# Finding the biaxial strain in the (001) plane at which ZrHf3Te3Se5 (Pm) reaches the wanted mean nearest-neighbour distance

At what biaxial strain in the (001) plane does the mean nearest-neighbour distance of ZrHf3Te3Se5 (Pm) come to 2.7108 Å, within 0.0020 Å? The runs below, done with PBE+D3(BJ) in VASP, answer this. Keep in mind that we can run it at -4.5, -3, -1.5 and 0 %, and at no other setting.

The first run, at -4.5 %, gave 2.6847 Å. The value so far is too low. Since stretching a crystal usually moves its atoms apart, the next setting belongs on the side that corrects this, so I tried -1.5 %, which gives 2.7045 Å. A linear estimate from the last two runs gives about -0.5 %. The next run was therefore at 0 %, the nearest available setting, with a result of 2.7148 Å. -1.5 % and 0 % are neighbouring settings, and the target of 2.7108 Å lies between their results, but neither comes within the tolerance. The closer of the two is 0 %, at 2.7148 Å. A straight line between the two results would reach 2.7108 Å at about -0.6 %.